The aim is to find the biaxial strain in the (0001) plane at which Co2NiSi6 (P-3m1) has a volume per atom of 12.506 Å³, to within 0.020 Å³. Runs are made with PBE in VASP. The available settings are -3.6, -2.4, -1.2 and 0 %. Runs at other values are not possible.

Starting at 0 %, the value comes out as 12.929 Å³. Current value: too high. Because stretching a crystal usually gives it more volume, the search moves toward −2.4 %. Result: 12.584 Å³.

The direction was right but the step too small. A run at −3.6 % gives 12.507 Å³. The run at −3.6 % gives 12.507 Å³, close enough to 12.506 Å³. The search is finished after three runs.

The table below lists all runs described above, in the order in which they were made.

```
strain (%)	volume per atom (Å³)
0	12.929
-2.4	12.584
-3.6	12.507
```